Using PET-OMat-S in UPET, we calculate the elastic constant C33 of 9 crystals that contain nickel one by one until one reaches 179 GPa, within 6 GPa.

Values of the volume per atom for all candidates, known from earlier calculations, are given here.

\begin{tabular}{lr}
\hline
candidate & volume per atom (Å³) \\
\hline
MnCo3Ni (R3m) & 10.8 \\
Al3Ni12Hg (P4/mmm) & 11.7 \\
VNiSi4 (R-3m) & 14.2 \\
CoNi2Cu2Rh (P3m1) & 11.9 \\
NiIr2Si6 (I4/mmm) & 14.8 \\
In2Ni3Au (P6/mmm) & 17.2 \\
AlFeCoNi (P4mm) & 11.8 \\
AlFeNi3Pd3 (P-4m2) & 13.0 \\
NiCu5Sn6 (R-3) & 19.0 \\
\hline
\end{tabular}

Within crystals that contain nickel, the elastic constant C33 has mostly been lower where the volume per atom is larger, according to earlier results. This rule, limited to crystals that contain nickel, steers the choice of candidates. The first calculation, for VNiSi4, gives an elastic constant C33 of 243 GPa. Because this is too high, we try In2Ni3Au, which has a larger volume per atom (17.2 Å³), and obtain 178 GPa. This is close enough to 179 GPa, so this crystal is the answer to the search.